# Biaxial strain in the (001) plane as a control of the band gap in Mg4ZrN4 (P-43m)

This section locates, by PBE calculations in VASP, the biaxial strain in the (001) plane for which the band gap of Mg4ZrN4 (P-43m) equals 2.303 eV within 0.007 eV. Calculations are available only at 0, +0.5, +1 and +1.5 %.

The first run, at +1 %, gives 2.351 eV. With the value too high and only one point available, the direction is unclear. A second run at 0 % gives 2.443 eV.

A straight line through the two most recent points meets the target near +1.52 %. The run at +1.5 %, the nearest possible setting, yields 2.304 eV. This meets the target: at +1.5 %, the value is 2.304 eV.

The runs described above are listed below in the order in which they were made.

| strain (%) | band gap (eV) |
|---|---|
| 1 | 2.351 |
| 0 | 2.443 |
| 1.5 | 2.304 |